The aim was to find the biaxial strain in the (001) plane at which the strain normal to the plane of Zn3CdTe2Se2 (Pm) came to 1.182 %, within 0.200 %. The runs used Stillinger-Weber in LAMMPS. Only a fixed set of settings was available for the simulations: -2.4, -1.2, +1.2 and +2.4 %.

The first run, at +1.2 %, gave -0.972 %. The value so far was too low. Since a crystal that is stretched in a plane usually gets thinner across it, the next run used -2.4 %, which gave 2.137 %. A straight line through the last two runs reached the target at about -1.3 %. The nearest available setting was -1.2 %, which gave 1.042 %. The search stopped at -1.2 %, where the value of 1.042 % met the target. It had taken three runs.